**Tuning the minimum direct gap of WS2 (single layer) through the biaxial strain in its plane**

The goal is to find the biaxial strain in its plane at which the minimum direct gap of WS2 (single layer) comes to 1.841 eV, give or take 0.020 eV. The tool for this is GFN1-xTB, run in tblite 0.8.0. The calculations could be run only at 0, +0.5, +1 and +2 %.

A first run at +1 % returns 1.991 eV. The value is too high. One run cannot tell us the direction, so we try +2 % next. The result is 1.837 eV.

It lies within the tolerance of the target. No further run is needed. An exact 1.841 eV would lie at about +1.974 %, if we interpolate between the runs.